## Search among crystals that contain gallium for a target band gap

To find which of 11 crystals that contain gallium reaches a band gap of 3.617 eV within 0.100 eV, the band gap is calculated for one candidate after another with WC in SIESTA 5.4.2. Structure relaxation was done separately, with PBEsol, before these calculations.

Each candidate's mean atomic mass is available in advance, as listed here.

| candidate | structure | mean atomic mass (u) |
|---|---|---|
| Ga2CO | R3m | 41.9 |
| GaCuSe2 | P3m1 | 72.8 |
| BaLiGaP2 | I-4m2 | 55.2 |
| AlGa4AsP4 | R3m | 50.5 |
| LaYGa2O6 | P3m1 | 46.3 |
| GaInN2 | R-3m | 53.1 |
| MgScGaO4 | R3m | 29.0 |
| Al2Ga3Bi2N3 | R3m | 72.3 |
| Ga5As4P | R3m | 67.9 |
| Al5GaN6 | P31m | 24.1 |
| GaAl3N4 | Cc | 25.8 |

For crystals that contain gallium, previous results link a higher mean atomic mass to a smaller band gap in most cases, which informs the next choice.

First calculated: GaInN2, at 0.423 eV. Since the value is below the target, a candidate with a lower mean atomic mass follows: Al5GaN6, at 24.1 u. Result: 3.844 eV. A straight line through the last two results puts the target at a mean atomic mass of about 26.0 u. Of the remaining candidates, GaAl3N4 comes nearest, with 25.8 u. It gives 3.608 eV. It matches the target of 3.617 eV. Search complete after three runs.